**Choosing the pressure that gives Se2C (rutile) a wanted mean nearest-neighbour distance**

At which pressure does the mean nearest-neighbour distance of Se2C (rutile) come to 1.6833 Å, within 0.0005 Å? This is answered with calculations in the unnamed code, using r2SCAN+rVV10. The only settings that can be computed are 0, 1.5, 3, 4.5 and 6 GPa.

A first calculation at 0 GPa yields 1.6906 Å. The current value is too high. From physics, pressure usually brings the atoms closer together. The search therefore moves to 3 GPa. This run gives 1.6853 Å. Drawing a straight line through the last two results gives about 4.1 GPa for the target. The nearest setting available is 4.5 GPa. It yields 1.6834 Å. The result lies within the tolerance. The search took three runs in total.